### Which of the crystals that contain beryllium has the wanted maximum zone-centre phonon frequency without LO shift

Here the candidates are 12 crystals that contain beryllium, and the target is a maximum zone-centre phonon frequency without LO shift of 962 cm⁻¹ within 8 cm⁻¹. We compute it with r2SCAN in the unnamed plane-wave code for one crystal at a time. Before starting, it helps to collect what earlier calculations tell us about the volume per atom of each candidate:

| candidate | volume per atom (Å³) |
|---|---|
| Be4CdTe5 (I-4m2) | 24.88 |
| BeAl2SiAs4 (I-42m) | 20.93 |
| BeCd2Se3 (P3m1) | 24.81 |
| TaBe2 (cubic Laves) | 11.49 |
| BaBe3O4 (P-62c) | 10.79 |
| MgBePb2As4 (I-4) | 26.13 |
| Be2AlCuS4 (I-42m) | 16.35 |
| BeCd2Se3 (Cc) | 24.23 |
| Zn3Be2SeS4 (R3m) | 18.11 |
| ZnBeSe2 (Pmn2_1) | 19.82 |
| BeCd2Se2S (I-4m2) | 23.44 |
| BeCd5Te4Se2 (P3m1) | 30.96 |

For crystals that contain beryllium, earlier results suggest a simple rule: a larger volume per atom usually means a lower maximum zone-centre phonon frequency without LO shift. We let this rule steer the search.

We start with Be2AlCuS4 and obtain 566 cm⁻¹. As the value falls short of the target, the next candidate is chosen with a smaller volume per atom. This is BaBe3O4 (10.79 Å³), which yields 959 cm⁻¹. The search ends here, since this is the crystal we wanted.